**Selecting from crystals that contain arsenic by shear modulus**

Among 8 crystals that contain arsenic, we seek one with a shear modulus of 39.78 GPa ± 1.00 GPa, computing candidates in turn with RPBE using the unnamed code. The volume per atom of each candidate is known from earlier calculations, as listed below.

```
candidate,volume per atom (Å³)
GaAs (zinc blende),24.438
LaAs (P6_3/mmc),37.163
LaAs (rock salt),30.495
BAs (zinc blende),14.184
InAs (zinc blende),30.596
LaAs (zinc blende),40.583
LaAs (NiAs type),31.493
AlAs (zinc blende),24.034
```

Among crystals that contain arsenic, a larger volume per atom has mostly gone with a lower shear modulus in earlier results, and this guides the search. The calculation begins with LaAs (P6_3/mmc) and yields 12.79 GPa. The result falls short of the target. Next is LaAs (rock salt), with a smaller volume per atom of 30.495 Å³, which yields 38.15 GPa. The value is too low. GaAs, with a smaller volume per atom (24.438 Å³), gives 38.82 GPa. This crystal meets the target of 39.78 GPa, ending the search after three runs.